Task: find the share of Mg replaced by Si at which the lattice parameter a of Mg (hcp) reaches 3.1867 Å within 0.0020 Å, using MACE-MPA-0 calculations in MACE. The available settings are 0, 2.78, 4.17 and 6.25 %, and no others.

Start at 6.25 %, which gives 3.1555 Å.

Since the first run, at an end setting, already gave a value that is too low, only one side is left. Next: 2.78 %, giving 3.1724 Å.

Going on in the same direction, the run at 0 % gives 3.1864 Å.

This matches 3.1867 Å within the tolerance. The search ends after three runs.